# Search among crystals of the Cu3Au type for a given maximum zone-centre phonon frequency without LO shift

Target: maximum zone-centre phonon frequency without LO shift of 172.96 cm⁻¹, within 8.00 cm⁻¹, among 8 crystals of the Cu3Au type. Method LDA, program SIESTA, one candidate per run.

For every candidate the mean atomic mass is known beforehand. It is given below.

```
candidate  mean atomic mass (u)
FeNi3                        58
Al3Co                        35
LiAl3                        22
AuPt3                       196
Ti3In                        65
TaIr3                       189
PdIr3                       171
InAg3                       110
```

Among crystals of the Cu3Au type, earlier results indicate that a higher mean atomic mass mostly goes with a lower maximum zone-centre phonon frequency without LO shift. The choice of candidates was guided by this.

1. The search begins with Ti3In, which gives 252.25 cm⁻¹.
2. To bring the value down, InAg3 is calculated (mean atomic mass 110 u, higher): 175.50 cm⁻¹.

Target reached by InAg3 (175.50 cm⁻¹). The search ends after two runs.